Wanted is the biaxial strain in the (0001) plane at which the volume per atom of In2Se2S (P-3m1) comes to 25.442 Å³, give or take 0.060 Å³. The answer comes from calculations with r2SCAN+D3(BJ) in VASP. Results can be obtained at -2, -1, 0, +1 and +2 % only.

The search begins at 0 %, which gives 24.844 Å³. So far the value is too low. It is known that stretching a crystal usually gives it more volume. This points to +2 % as the next setting. The result is 25.448 Å³. This lies within the tolerance. The search ends after two runs.